# Target minimum direct gap among crystals that contain mercury

Among 12 crystals that contain mercury, we look for one with a minimum direct gap of 1.0 eV within 0.1 eV. The minimum direct gap is calculated for one candidate at a time with HSE03 in VASP. Structure relaxation had been done separately with PBE.

Below, each candidate is listed with its known mean atomic mass.

```
candidate           mean atomic mass (u)
Mg2HgTe2Se (I-4m2)                    97
ZnHgTeSe (R3m)                       118
Be2HgTe2Se (I-4m2)                    92
HgPbTe2 (R3m)                        166
Cd2HgTe2Se (I-4m2)                   127
CaLa4HgSe8 (I-4)                     102
ZnHgS2 (P3m1)                         83
SrLa4HgSe8 (I-4)                     105
MgHgS2 (P3m1)                         72
HgCdTe2 (P3m1)                       142
MgHgTeSe (R3m)                       108
HgCdTe2 (R3m)                        142
```

For crystals that contain mercury, earlier results link the mean atomic mass to the minimum direct gap. Those with a higher mean atomic mass mostly have a smaller minimum direct gap. The search makes use of this trend.

The first calculation, for HgCdTe2 (R3m), gives 0.2 eV. Since the value is too low, Be2HgTe2Se is taken next for its lower mean atomic mass of 92 u. The result is 1.2 eV. From a straight line through the last two results, the target lies at a mean atomic mass of about 102 u. The next candidate is CaLa4HgSe8, with 102 u. Its result is 1.0 eV. This value is within the tolerance. The search ends with this crystal, after three runs.